This search covers 13 films with (010) faces. The target is a minimum direct gap of 0.833 eV, with a tolerance of 0.100 eV, and I calculate the candidates singly with LDA in SIESTA.

I start from earlier calculations, which give the mean nearest-neighbour distance for every candidate:

| candidate | crystal structure | film | mean nearest-neighbour distance (Å) |
|---|---|---|---|
| GeSnO4(010) | Cmmm | 10.0 Å | 1.935 |
| HfO2(010) | P2_1/c | 10.4 Å | 2.007 |
| SnSiO4(010) | Cmmm | 12.9 Å | 1.841 |
| Zn2CdHg3Te6(010) | Cm | 20.1 Å | 2.679 |
| K2SCl2O5(010) | – | 11 Å, S at the surface | 1.788 |
| Zr3Si3N6Cl2F4(010) | – | 7 Å, Cl at the surface | 1.800 |
| ZrO2(010) | – | 8 Å, Zr at the surface | 2.009 |
| ZrHf3O8(010) | Cmmm | 10.4 Å | 2.000 |
| MgZnO2(010) | Cm | 6.5 Å | 1.898 |
| TaVO5(010) | P2_1/m | 5.6 Å | 1.765 |
| LiGaO2(010) | Pna2_1 | 9.6 Å | 1.832 |
| KClO3(010) | – | 11 Å, O at the surface | 1.741 |
| Zr3Si3Br2N6F4(010) | – | 7 Å, Br at the surface | 1.818 |

For films with (010) faces, the minimum direct gap is mostly smaller where the mean nearest-neighbour distance is larger, according to earlier results. This guided my choice.

The first calculation, for ZrO2(010), gives 2.418 eV. Above target, so the next candidate is Zn2CdHg3Te6(010), with a larger mean nearest-neighbour distance of 2.679 Å. It gives 0.822 eV. With 0.822 eV for Zn2CdHg3Te6(010), the target of 0.833 eV is met. In all I made two runs.